# The biaxial strain in the (001) plane at which HfC (rock salt) reaches a target density

The aim is to find the biaxial strain in the (001) plane that brings the density of HfC (rock salt) to 12.589 g/cm³ within 0.030 g/cm³. We calculate this with RPBE in SIESTA 5.4.2. We compute this quantity only at -1, 0, +1 and +2 %.

The search begins at 0 %, which yields 12.377 g/cm³. So far the value is too low. The known trend that stretching a crystal usually lowers its density points toward −1 %, and the run there produces 12.573 g/cm³. With this value inside the tolerance around the target of 12.589 g/cm³, the search concludes.